**Tuning the uniaxial stress of HfTa2NbC4 (Cmmm) by strain along [100] under uniaxial stress**

Calculations with PBE, performed in VASP 6.6.1, are used to determine the strain along [100] under uniaxial stress at which the uniaxial stress of HfTa2NbC4 (Cmmm) equals 10.5 GPa to within 1.0 GPa. Calculations are available only at the following settings: -3, -1.5, +1.5 and +3 %.

The first run, at +3 %, gives 12.9 GPa. The result up to this point is too high. Given that more stretching needs more tensile stress, the setting -1.5 % is examined next. It gives -7.3 GPa. The target is bracketed by the runs at -1.5 % and +3 %. A run at +1.5 %, between these settings, returns 6.7 GPa. The search ends without a setting that satisfies the tolerance. Between the neighbouring settings +1.5 % and +3 % the result passes the target of 10.5 GPa, but neither is close enough. The best available is +3 %, at 12.9 GPa. Linear interpolation places the target at about +2.4 %.

The table that follows lists each of the runs described above, ordered as they were performed.

| strain (%) | uniaxial stress (GPa) |
|---|---|
| 3 | 12.9 |
| -1.5 | -7.3 |
| 1.5 | 6.7 |